We look for the strain along [110] under uniaxial stress that gives TaSiGe (I4mm) a volume per atom of 15.842 Å³, within 0.020 Å³, using PET-OMat-S calculations in UPET 0.3.1. The available runs cover -2, -1, 0, +1 and +2 % and nothing in between.

The first run, at +1 %, gives 15.730 Å³.

The value so far is too low. Since stretching a crystal usually gives it more volume, the next setting to try is +2 %, which gives 15.853 Å³.

This lies close enough to the target to end the search.